Using PBEsol in VASP, we determine at which share of Pb replaced by Si the linear thermal expansion coefficient at 300 K of Mg2Pb (antifluorite) comes to 19.18 ×10⁻⁶/K, within 0.30 ×10⁻⁶/K. Calculations are available only at the following settings: 0, 25, 50, 75 and 100 %.

At 25 %, the starting point, the result is 17.54 ×10⁻⁶/K.

The value is below the target. One run alone does not show the direction, so we try 75 % next and obtain 14.96 ×10⁻⁶/K.

That moved away from the target. We therefore turn to the other side and try 0 %, obtaining 19.29 ×10⁻⁶/K.

Since this lies within the tolerance, the search is finished.

Between the calculated points, an interpolation places exactly 19.18 ×10⁻⁶/K at roughly 1.6 %.